Target: band gap equal to 0.58 eV within 0.06 eV, among 11 crystals that contain selenium. Method HSE06@PBE, code GPAW, one candidate per run. Before these calculations, all crystal structures were relaxed with PBE. Mean atomic mass is available for all candidates beforehand:

| candidate | mean atomic mass (u) |
|---|---|
| SrAgSeBr (P4/nmm) | 88.6 |
| K2Se5 (P2_12_12_1) | 67.6 |
| Mg2Cd3TeSe4 (Cm) | 82.9 |
| SeO2 (P4_32_12) | 37.0 |
| GeSn2Te2Se (P3m1) | 107.4 |
| MgZn2Se3 (Pmm2) | 65.3 |
| ZrHfSe4 (Pc) | 97.6 |
| Cd4TeSe3 (Pmm2) | 101.8 |
| Mg4Cd2Te3Se2S (Cm) | 74.6 |
| Mg3Cd3Se2S4 (P3m1) | 58.0 |
| Ga2Tl2Te3Se (Cmmm) | 126.2 |

In crystals that contain selenium, the mean atomic mass and band gap have mostly moved in opposite directions in earlier results: a higher mean atomic mass, a smaller band gap. That is used to pick the next candidate.

I started with Mg2Cd3TeSe4. Result: 1.79 eV. That is above target. Next is GeSn2Te2Se, with a higher mean atomic mass of 107.4 u. Result: 0.55 eV. That is close enough to 0.58 eV to be within the tolerance, so this crystal is the one sought.